The task was to find the shear strain between [001] and [010] that brought the mean nearest-neighbour distance of Co2C (Pnnm) to 1.8734 Å, within 0.0009 Å. Each run was an r2SCAN calculation done in VASP 6.6.1. We could only run calculations at 0, +1.5, +3 and +4.5 %, so we limited the search to these settings.

At 0 %, the first calculation gave 1.8855 Å. We had started at one end of the range, and the result there was already too high. Because no setting lay further out on that side, the search could only continue in the other direction. The next run used +1.5 % and returned 1.8805 Å. A straight line through the last two runs reached the target at about +3.6 %. The nearest setting available was +3 %, which gave 1.8735 Å. The value lay within the tolerance, and the search was complete after three runs.